Matching a target band gap within a set of crystals that contain lithium

Among 13 crystals that contain lithium, we look for one with a band gap of 0.94 eV, within 0.20 eV, calculating the band gap with PBEsol+D3(BJ) in GPAW for one candidate at a time. Earlier calculations give the volume per atom for every candidate, as summarised in the following table.

```
candidate   structure  volume per atom (Å³)
LiF         rock salt                  8.01
LiGa3      Cu3Au type                 15.36
LiCd            Fd-3m                 16.83
LiAlO2           Cmmm                 10.39
LiO          P6_3/mmc                  7.95
Li2AuGe         F-43m                 13.94
Li2Zn2SbP       P-4m2                 17.13
Li2ZnGeO4        C2/m                  8.74
LiZn            Fd-3m                 13.10
LiAl3      Cu3Au type                 15.45
Ba2LiBrO6       Fm-3m                 12.69
LiH         rock salt                  7.48
Li2Ga            Cmcm                 14.23
```

Earlier work on crystals that contain lithium shows that their volume per atom and band gap mostly move in opposite directions: a larger volume per atom tends to mean a smaller band gap. This informs our choice. We begin with LiGa3, whose band gap comes out at 0.00 eV. Since the value is too low, the next candidate should have a smaller volume per atom. We chose Li2AuGe, with 13.94 Å³, and found 0.00 eV. The result falls short of the target, which points to a smaller volume per atom. We therefore take LiZn (13.10 Å³) and obtain 0.00 eV. To bring the result up, we pick a crystal with a smaller volume per atom, namely Ba2LiBrO6 (12.69 Å³), and obtain 0.48 eV. This is too low, so we turn to a crystal with a smaller volume per atom: LiAlO2, whose volume per atom is 10.39 Å³. It gives 4.08 eV. Our results, together with the rule that guided the search, narrow the volume per atom of the wanted crystal to a window from 10.39 Å³ to 12.69 Å³. No untried candidate lies in that window, so the search ends here after five runs. The closest result was 0.48 eV for Ba2LiBrO6.